Finding the share of Co replaced by Mn that gives CoB (Pnma) a chosen lattice parameter a

We want to know the share of Co replaced by Mn at which CoB (Pnma) has a lattice parameter a of 5.1776 Å, to within 0.0100 Å. The runs below were done with PBEsol in the unnamed code. Calculations are available only at the following settings: 0, 25, 50, 75 and 100 %.

At 50 %, the first run gives 5.2760 Å.

Too high. Since one point says nothing about the direction, we make a second run at 25 %, which gives 5.1819 Å.

The run at 25 % gives 5.1819 Å and meets the target of 5.1776 Å. In total we needed two runs.